We have 15 crystals that contain silicon. We want one with a volume per atom of 17.162 Å³, give or take 0.600 Å³. Each candidate is calculated separately with PBE in CP2K.

We already know the mean atomic mass of each candidate. They are shown in the table below.

| candidate | structure | mean atomic mass (u) |
|---|---|---|
| SiGe2Sn | P3m1 | 73 |
| Ni4SiGe3 | Pm | 60 |
| Mg4SiSnO8 | C2/m | 27 |
| Si5GeSn2 | R3m | 56 |
| Si3Sn | P3m1 | 51 |
| FeSi2 | fluorite | 37 |
| TiSiC2 | P-4m2 | 25 |
| WSi2GeO8 | P3 | 37 |
| SiCO4 | I-4 | 17 |
| SiSn2Pb | R3m | 118 |
| TaSi | I-4m2 | 105 |
| TiNbSiC | R3m | 45 |
| Co3PtSi4 | Pm | 61 |
| Hf3Si3N8 | Pm | 52 |
| Si2P2O | Cmc2_1 | 27 |

We can use earlier results for crystals that contain silicon. In these, a higher mean atomic mass usually comes with a larger volume per atom. So the mean atomic mass helps us choose.

Our first choice is Mg4SiSnO8. For it we obtain 11.169 Å³. This result is too low. So we pick a crystal with a higher mean atomic mass. We choose Hf3Si3N8, whose mean atomic mass is 52 u. It gives 13.370 Å³. A linear estimate from the last two results places the target near a mean atomic mass of 95 u. The closest remaining candidate is TaSi, at 105 u, giving 16.828 Å³. This crystal is the one we wanted. The search ends after three runs.